# A worked search: matching a target effective hole mass among crystals of space group C2/m

The task is to pick, from 8 crystals of space group C2/m, the one whose effective hole mass is 2.6 mₑ within 0.1 mₑ. We work through the candidates one by one, using LDA in GPAW. Before these calculations, the crystal structures had been relaxed with a different method, rev-vdW-DF2. The following table collects the band gap of each candidate from earlier calculations.

| candidate | band gap (eV) |
|---|---|
| MnSbS3 | 0.3 |
| ZnGeO2 | 0.8 |
| PtSn3Se8 | 0.3 |
| CdSnI2Br2 | 1.6 |
| GeSnBi4Te8 | 0.4 |
| BaSn2PbF8 | 3.8 |
| MnI2 | 0.9 |
| Sn2H2Se | 0.4 |

Earlier results tell us something helpful about crystals of space group C2/m: those with a larger band gap mostly have a larger effective hole mass. We let this guide the search.

We start with GeSnBi4Te8. The calculation gives 0.1 mₑ.

Too low. The next candidate should have a larger band gap, so we take CdSnI2Br2, at 1.6 eV, and get 1.0 mₑ.

If the band gap and the result were linked by a straight line, the target would sit at about 3.7 eV. We choose BaSn2PbF8, whose band gap of 3.8 eV is closest, and get 2.6 mₑ.

This is within the tolerance of the target, so this crystal is the one we were looking for.